This section finds the biaxial strain in the (001) plane at which the density of WMo (Cmmm) comes to 15.073 g/cm³, within 0.040 g/cm³, using calculations with PBE in CP2K. Calculations are available only at -4.5, -3, -1.5 and 0 %.

The first run, at −4.5 %, gives 15.327 g/cm³.

So far the value is too high. It is known that stretching a crystal usually lowers its density, and this points to −3 % as the next setting. The calculation there gives 15.070 g/cm³.

That is close enough to the target of 15.073 g/cm³, and the search stops here.